### Pressure needed for a chosen lattice parameter a in B2AsN (P-4m2)

I want the pressure at which the lattice parameter a of B2AsN (P-4m2) reaches 2.930 Å, within 0.002 Å. I calculate it with PBEsol in the unnamed code. The available settings are 0, 2, 4 and 8 GPa, and nothing in between.

First run, at 2 GPa: 2.959 Å.

The value so far is too high. Since pressure usually shortens the lattice parameters, I moved to 4 GPa, which gave 2.950 Å.

Drawing a straight line through the last two results, I expect the target at about 8.4 GPa. At 8 GPa, the nearest setting, the result is 2.931 Å.

This result is within the tolerance, so no further runs are needed.

The runs described above, in the order they were made:

```
pressure (GPa)  a (Å)
2               2.959
4               2.950
8               2.931
```